# Tuning the mean nearest-neighbour distance of CdF2 (fluorite) by biaxial strain in the (001) plane

For CdF2 (fluorite), the biaxial strain in the (001) plane is adjusted until the mean nearest-neighbour distance comes to 2.3313 Å, within 0.0020 Å. The mean nearest-neighbour distance is calculated with PBEsol in the unnamed plane-wave code. Runs are available only at -3.6, -2.4, -1.2 and 0 %.

Run one is at -1.2 % and gives 2.3203 Å.

The last result was too low. The next setting was chosen on the side indicated by a known effect. That effect is that stretching a crystal usually moves its atoms apart. With 0 %, the value is 2.3313 Å.

No further runs are needed. The tolerance is met.